This section searches 10 crystals of space group R3c for a band gap of 2.888 eV, with a tolerance of 0.070 eV. Each candidate is calculated in turn with r2SCAN using Quantum ESPRESSO. Structural relaxation preceded these calculations and was performed with PBEsol.

Each candidate's mean atomic mass is known in advance and appears in the following table.

| candidate | mean atomic mass (u) |
|---|---|
| NaTaO3 | 50.4 |
| NbCuO3 | 40.9 |
| AgNbO3 | 49.8 |
| CdTiO3 | 41.7 |
| LiTaO3 | 47.2 |
| NaNbO3 | 32.8 |
| LiNbO3 | 29.6 |
| HfCdO3 | 67.8 |
| MgSiO3 | 20.1 |
| MgTiO3 | 24.0 |

Among crystals of space group R3c, a higher mean atomic mass mostly goes with a smaller value of band gap, according to earlier results. The search makes use of this. First, LiNbO3 is calculated, giving a band gap of 3.953 eV. To bring the value down, the next candidate is CdTiO3, with a higher mean atomic mass of 41.7 u. Its result is 2.983 eV. This result is too high, so the next candidate has a higher mean atomic mass: LiTaO3, with 47.2 u. It gives 3.861 eV. The result for LiTaO3 moved away from the target, against the rule of thumb, so the mean atomic mass does not account for everything. The search continues. Because the result is too high, NaTaO3 is calculated next. Its mean atomic mass of 50.4 u is higher, and it yields 2.870 eV. This crystal fulfils the condition, which concludes the search.